The aim is to identify, among 9 films that contain arsenic, a crystal whose ionisation energy is 5.57 eV within 0.02 eV. Candidates are calculated sequentially with PBE, using SIESTA 5.4.2. The calculations used structures previously relaxed with r2SCAN. Earlier calculations give the following values of band gap for the candidates.

\begin{tabular}{lrrr}
\hline
candidate & crystal structure & film & band gap (eV) \\
\hline
Al4GaSb4As(010) & Cm & 6.5 Å & 0.19 \\
In3AsP2(100) & Imm2 & 4.2 Å & 1.83 \\
Al2AsP(110) & Pmn2\_1 & 3.4 Å & 2.67 \\
AlAs(110) & zinc blende & 18.1 Å & 1.01 \\
IrAs2(010) & P2\_1/c & 6.1 Å & 0.50 \\
GaInBiAs(11-20) & R3m & 6.6 Å & 0.23 \\
AlGa2Sb2As(11-20) & P3m1 & 6.4 Å & 0.22 \\
AlGaIn4As6(010) & Cm & 6.3 Å & 0.56 \\
AlIn2SbAs2(010) & Imm2 & 4.3 Å & 1.11 \\
\hline
\end{tabular}

Earlier results show that for films that contain arsenic the ionisation energy is mostly higher when the band gap is larger. The choice of candidates follows this trend.

The first calculation, for GaInBiAs(11-20), gives 4.36 eV. The result is too low. The next candidate therefore has a larger band gap: Al2AsP(110), at 2.67 eV, which gives 5.57 eV. With this result the target of 5.57 eV is met within the tolerance, and the search among the crystals ends here.